We search 11 sheets that contain sulfur for an effective electron mass of 0.550 mₑ, allowing a tolerance of 0.020 mₑ. Each candidate is treated individually with Quantum ESPRESSO at the rev-vdW-DF2 level. Previously calculated values of the band gap are available for all candidates and are reported in the table that follows.

```
candidate	form	band gap (eV)
MoS2	single layer	1.7
PtSnSe2S2	3 layers	0.9
Sn2SbS2I3	single layer	1.1
Sb4Se3S3	2 layers	0.8
Ge2Sn2TeS3	single layer	0.4
HfPtSe2S2	single layer	0.5
ZrS2	5 layers	0.9
SnPS3	single layer	1.7
PtSn2S6	single layer	1.4
ZrSeS	2 layers	0.6
GeS	4 layers	1.3
```

Earlier results for sheets that contain sulfur show that those with a larger band gap mostly also have a larger effective electron mass. This tendency guides the choice of candidates.

The search starts with GeS, which gives 1.778 mₑ. The result being too high, the search proceeds to Ge2Sn2TeS3, whose band gap of 0.4 eV is smaller. It returns 0.225 mₑ. Drawing a straight line through the last two points, the target corresponds to a band gap near 0.6 eV. Of those left, ZrSeS is closest at 0.6 eV, and its result is 0.542 mₑ. This identifies the crystal sought, and no further candidates need to be examined.